I sought the share of Zn replaced by Mg at which the density of Zn3SiO5 (P4/nmm) comes to 5.091 g/cm³ with a tolerance of 0.100 g/cm³, running SevenNet-l3i5 calculations in SevenNet at several settings. Calculations are available only at the following settings: 0, 33.3, 66.7, 83.3 and 100 %.

At 100 %, the starting point, the result is 3.104 g/cm³. I began at one end of the range of settings, and the result there was too low. All remaining candidates lie on the opposite side, so the second run uses 66.7 %. It gives 3.781 g/cm³. From the last two runs, a linear estimate puts the target at roughly 2 %. At 0 %, the nearest available setting, the result is 5.120 g/cm³. With this result inside the tolerance, no further runs are needed. The search took three runs.